Question: which of 8 films with (0001) faces has an ionisation energy of 4.92 eV, within 0.10 eV? The ionisation energy is calculated with HSE06@PBE in GPAW, one candidate at a time. All structures had been relaxed with PBEsol before these calculations.

Table: band gap of the candidates, from earlier calculations.

| candidate | crystal structure | film | band gap (eV) |
|---|---|---|---|
| Lu2O3(0001) | P-3m1 | 5.6 Å | 5.48 |
| Rb3Sb(0001) | P6_3/mmc | 22.3 Å | 0.71 |
| Ga3NO3(0001) | P6_3/m | 4.7 Å | 2.13 |
| Ga2Se3(0001) | P6_122 | 9.6 Å | 2.10 |
| Al5InO9(0001) | – | 13 Å, In at the surface | 3.61 |
| SiSn(0001) | P6_3/mmc | 13.8 Å, H-capped | 1.04 |
| In2O3(0001) | R-3c | 4.8 Å | 2.69 |
| CaMg2Sb2(0001) | – | 8 Å, Mg at the surface | 2.26 |

For films with (0001) faces, earlier results indicate that the ionisation energy is mostly higher when the band gap is larger. This is used to select candidates.

1. Starting with Rb3Sb(0001) gives 2.47 eV.
2. The value is below the target. The next candidate, In2O3(0001), has a larger band gap (2.69 eV) and gives 6.75 eV.
3. The straight line through the two latest results reaches the target near a band gap of 1.84 eV. The nearest candidate left is Ga2Se3(0001), at 2.10 eV, which gives 6.33 eV.
4. This is too high, so a crystal with a smaller band gap is next: SiSn(0001), with a band gap of 1.04 eV. It gives 4.81 eV.

Search ended without a match. From the results obtained and the search rule, the wanted crystal should have a band gap between 1.04 eV and 2.10 eV. No untried candidate falls in this interval. Closest result: SiSn(0001), with 4.81 eV.